The question is at which biaxial strain in the (0001) plane the mean nearest-neighbour distance of Al2In3P5 (R3m) reaches 2.462 Å, within 0.002 Å. Calculations with PBE in VASP are used to answer it. It should be recorded that runs were possible at -1.2, 0, +1.2 and +2.4 % and at no other settings.

At 0 %, the result was 2.455 Å. The present result is too low, and because stretching a crystal usually moves its atoms apart, the appropriate side of the range is clear. The next run, at +1.2 %, returned 2.466 Å. No available setting gives a result within the tolerance. The two settings on either side of the target of 2.462 Å are 0 % and +1.2 %, and the closer of them is +1.2 %, which gave 2.466 Å. Linear interpolation between their results indicates a setting of about +0.8 %.